# Search for the biaxial strain in the (10-10) plane that sets the volume per atom of Al2GaN3 (P-3m1)

For Al2GaN3 (P-3m1), the biaxial strain in the (10-10) plane is sought at which the volume per atom equals 8.927 Å³ to within 0.030 Å³. Each run uses PBEsol in VASP. Calculations are available only at 0, +1.2, +2.4 and +3.6 %.

A first calculation at 0 % gives 8.659 Å³.

Given that stretching a crystal usually gives it more volume and that the present value is too low, the next run uses +2.4 %. Its result is 8.993 Å³.

Since the results at 0 % and +2.4 % bracket the target, a run at +1.2 % follows. It gives 8.825 Å³.

None of the available settings gives a result within the tolerance. The target 8.927 Å³ lies between the results of the neighbours +1.2 % and +2.4 %. The closer one is +2.4 %, at 8.993 Å³. A linear estimate places the target at about +1.9 %.